## Search over biaxial strain in the (0001) plane for a given volume per atom of CdCu7O8 (P3m1)

Which biaxial strain in the (0001) plane brings the volume per atom of CdCu7O8 (P3m1) to 11.73 Å³, within 0.01 Å³? Calculations with r2SCAN, done in VASP, settle this. The available settings are -1.5, -1, -0.5 and 0 %. No other setting can be run.

The search starts at −1.5 %. The result is 11.56 Å³. Result so far: too low. From physics, stretching a crystal usually gives it more volume. The search therefore continues with −1 %, which gives 11.62 Å³. Drawing a straight line through the last two results points to about −0.08 %. The next run is at 0 %, the nearest possible. It gives 11.73 Å³. This lies within the tolerance. The search is complete after three runs.